Target: a minimum direct gap of 1.19 eV, within 0.07 eV, among 8 crystals that contain magnesium. Each candidate is calculated separately with optB86b-vdW in VASP. The crystal structures were relaxed beforehand with PBEsol. The mean atomic mass of each candidate is already known:

| candidate | mean atomic mass (u) |
|---|---|
| MgCu2SnS4 (I-4) | 49.8 |
| MgCd2S3 (P3m1) | 57.6 |
| Sr2MgMoO6 (I4/m) | 39.1 |
| Mg3Cd4Te6Se (Cm) | 97.7 |
| MgZnPb3Te5 (Cm) | 134.9 |
| Mg2SnO4 (P-3m1) | 33.0 |
| MgSnP2 (I-42d) | 51.2 |
| Mg2GeO4 (P-3m1) | 26.5 |

In earlier results for crystals that contain magnesium, mean atomic mass and minimum direct gap mostly move in opposite directions, with a higher mean atomic mass corresponding to a smaller minimum direct gap. Candidates are chosen accordingly. The first candidate is MgZnPb3Te5. Its minimum direct gap comes out as 0.56 eV. This is too low, so a crystal with a lower mean atomic mass is next: Mg3Cd4Te6Se, with a mean atomic mass of 97.7 u. It gives 1.24 eV. This is within the tolerance of the target, so this crystal is the one sought.